Which of 13 crystals of three elements has an elastic constant C33 of 244.5 GPa within 10.0 GPa? To answer this, the elastic constant C33 was calculated candidate by candidate using PET-OMat-S in UPET. Earlier calculations give the following values of the volume per atom for the candidates.

```
candidate          volume per atom (Å³)
PtIrSi2 (P4/mmm)                 14.048
Sm2TeS2 (P-3m1)                  28.222
Ru6SiGe2 (P-6)                   14.313
NbSnH4 (R-3m)                     9.131
ScCdSi (P-6m2)                   19.355
CdZnS2 (R3m)                     23.096
LiAlGe (I4_1md)                  20.736
Si7Ge4C3 (R3m)                   16.362
In3SbP2 (I-4m2)                  29.590
Nb2Cr2C3 (I4/mmm)                11.184
Al5CoRh4 (P4/m)                  13.152
VSiC2 (R3m)                      11.074
Ga2PtRu (P4/mmm)                 14.470
```

For crystals of three elements, earlier results indicate that the elastic constant C33 tends to be lower when the volume per atom is larger. This was used to select the next candidate.

The search starts with Nb2Cr2C3, which gives 557.5 GPa.

Too high. Moving to a larger volume per atom, the next candidate is CdZnS2 (23.096 Å³), which yields 112.2 GPa.

The linear estimate from the last two results is a volume per atom of about 19.557 Å³. The closest remaining candidate is ScCdSi, with 19.355 Å³, and it yields 90.2 GPa.

The result for ScCdSi moved away from the target, contrary to the rule of thumb, so the volume per atom alone does not determine the outcome. The search was continued. To raise the result, a candidate with a smaller volume per atom was selected: Al5CoRh4, with 13.152 Å³. It gives 283.3 GPa.

A straight line through the last two points reaches the target at a volume per atom of about 14.398 Å³. Among the candidates not yet calculated, Ga2PtRu (14.470 Å³) is closest and yields 301.4 GPa.

Ga2PtRu moved the result away from the target. The volume per atom thus does not fully govern the outcome, and the search was continued. Since the value exceeds the target, Si7Ge4C3 was taken next because of its larger volume per atom of 16.362 Å³. The result is 238.9 GPa.

The result matches the target of 244.5 GPa within the tolerance, so this is the crystal sought.